## CdS (zinc blende): choosing the pressure to reach a target density

This section describes a search: at which pressure does the density of CdS (zinc blende) come to 4.41 g/cm³, within 0.04 g/cm³? The calculations were done with PBE, using the unnamed plane-wave code. Only the settings -2, -1, 0, 0.9, 2.1, 4.5, 9, 15, 22.5 and 30 GPa can be computed, and the search is restricted to these values.

A first run at 0 GPa yields 4.61 g/cm³. The result so far is too high, and pressure raises the density. On that basis the search continues with -1 GPa, which returns 4.52 g/cm³. A straight line through the last two runs reaches the target at about -2.22 GPa. The nearest available setting is -2 GPa, which gives 4.42 g/cm³. That is close enough to the target of 4.41 g/cm³, and the search stops after three runs.